I wanted to find which of 11 crystals that contain tellurium has an effective electron mass of 0.14 mₑ, within 0.03 mₑ, calculating the effective electron mass for one candidate at a time with LAK in VASP.

From earlier calculations I already have the minimum direct gap for every candidate, as shown in the following table.

<table>
<tr><th>candidate</th><th>minimum direct gap (eV)</th></tr>
<tr><td>MgGe2TeO6 (Fm-3m)</td><td>2.586</td></tr>
<tr><td>TeO2 (P4_12_12)</td><td>3.617</td></tr>
<tr><td>BaMgTe4 (P2_1/c)</td><td>1.637</td></tr>
<tr><td>Ba2MgTeO6 (Fm-3m)</td><td>2.968</td></tr>
<tr><td>Sr2WTeO8 (I-4)</td><td>3.876</td></tr>
<tr><td>MgZnTe2 (R3m)</td><td>1.937</td></tr>
<tr><td>Zn2TeSe (R3m)</td><td>1.166</td></tr>
<tr><td>Zn5TeSeS3 (Imm2)</td><td>1.834</td></tr>
<tr><td>KLaTeS (R3m)</td><td>2.568</td></tr>
<tr><td>Mg2TeSe (R3m)</td><td>2.558</td></tr>
<tr><td>Sr2MgTeO6 (Fm-3m)</td><td>3.581</td></tr>
</table>

Earlier results for crystals that contain tellurium show that those with a larger minimum direct gap mostly have a larger effective electron mass. I use this to guide the choice.

I began with Sr2WTeO8, whose effective electron mass I calculated as 0.96 mₑ. Since the value exceeds the target, I took BaMgTe4, whose minimum direct gap is smaller at 1.637 eV. The result was 0.46 mₑ. To bring the value down, I picked Zn2TeSe, with a smaller minimum direct gap (1.166 eV), and got 0.14 mₑ. This crystal is the one I was looking for.